The aim was to find the pressure at which the volume per atom of Si9Pb (R3m) reached 20.6 Å³, within 0.1 Å³. This was determined by calculations with PBE in CP2K. The available settings were limited to 0, 2, 4 and 6 GPa, and no runs were made at other values.

At 2 GPa, the starting point, the result was 21.6 Å³.

The result up to this point was too high. Because pressure lowers the volume per atom, the setting was changed to 6 GPa. This gave 20.7 Å³.

The target of 20.6 Å³ was thereby met within the tolerance, and the search ended after two runs.